For CrMoSi2 (P2_1), we search for the biaxial strain in the (100) plane that gives a density of 6.286 g/cm³, with a tolerance of 0.006 g/cm³. The calculations use CHGNet 0.3.0 in the chgnet package. Runs can only be done at the following settings: -1.6, -0.8, 0, +0.8 and +1.6 %.

At 0 %, our first calculation gives 6.316 g/cm³. It helps to remember that stretching a crystal usually lowers its density. Our value is too high, so +0.8 % is the next setting on the right side, and it gives 6.282 g/cm³. That is close enough to 6.286 g/cm³, and the search ends after two runs.